### Candidates among crystals of space group Pm for a chosen transverse speed of sound

This entry records a search among 11 crystals of space group Pm for one with a transverse speed of sound of 1.938 km/s, within 0.070 km/s. Candidates are calculated one after another with SevenNet-0, using SevenNet 0.13.0. Each candidate's mean nearest-neighbour distance is already known from earlier work and is given in the table below.

```
candidate	mean nearest-neighbour distance (Å)
Mg3Cu5O8	1.967
HfTiNb2O8	2.016
NiPd2PtGe4	2.475
Co5Ni3Si3Ge5	2.338
Ni6Pt2Si7Ge	2.332
Ti2Al5CoCuIr	2.533
Co2Ni3Pd3Ge8	2.417
NiAg4PdSn2	2.830
NiPd2PtSi4	2.402
La2LuYO6	2.258
Si7SnC8	1.909
```

Earlier results for crystals of space group Pm show that those with a larger mean nearest-neighbour distance mostly have a lower transverse speed of sound, which guides the choice of candidate. The search starts with La2LuYO6, which gives 2.269 km/s. This is too high, so a crystal with a larger mean nearest-neighbour distance is tried next: Co5Ni3Si3Ge5, whose mean nearest-neighbour distance is 2.338 Å. It gives 2.445 km/s. The result for Co5Ni3Si3Ge5 moved away from the target, against the rule of thumb, so the mean nearest-neighbour distance is not all that counts. As the result is too high, the search moves to a larger mean nearest-neighbour distance, choosing Co2Ni3Pd3Ge8 (2.417 Å). This gives 1.762 km/s. On a linear estimate, the target corresponds to a mean nearest-neighbour distance near 2.397 Å. Among the remaining crystals NiPd2PtSi4 is closest, at 2.402 Å, and its result is 1.981 km/s. That matches the target of 1.938 km/s, and the search stops after four runs.